### Selection by elastic constant C11 within a set of crystals that contain tantalum

The goal is to find, among 10 crystals that contain tantalum, a crystal with an elastic constant C11 of 371 GPa. A deviation of 10 GPa is accepted. The elastic constant C11 of each candidate is computed separately with PET-OMAD-S in UPET 0.3.1.

The table below gives the formation energy of each candidate, taken from earlier calculations.

```
candidate  structure  formation energy (eV/atom)
TiTaCu2        P-6m2                      0.1723
ZrTaNb2N4      P-6m2                     −1.4761
TaNbCN        P4/mmm                     −0.8984
Ta2Nb3As5       R-3m                     −0.1939
TaAgN2          R-3m                     −0.4071
TaMo          P4/nmm                     −0.1159
TaSiGeC          R3m                      0.2938
TaMoN2         P-3m1                     −0.8623
Ta3Al3N8        R-3m                     −1.1736
TaW2Mo3N6       P3m1                     −0.3639
```

Earlier results indicate a rule for crystals that contain tantalum. Those with a higher formation energy mostly show a lower elastic constant C11. The search relies on this rule.

We start with Ta3Al3N8. The calculation gives 411 GPa. The target is lower than this result. A candidate with a higher formation energy is therefore chosen. TaNbCN, at −0.8984 eV/atom, gives 510 GPa. The result for TaNbCN moved away from the target, against the rule of thumb. So formation energy is not all that counts. Since the value is too high, the next candidate should have a higher formation energy. For TaW2Mo3N6 (−0.3639 eV/atom), the result is 279 GPa. The target is estimated at a formation energy of about −0.5768 eV/atom by a straight line through the last two points, and TaAgN2, with −0.4071 eV/atom, is the closest remaining choice. It gives 370 GPa. This matches the target of 371 GPa within the tolerance. It is the crystal that was sought.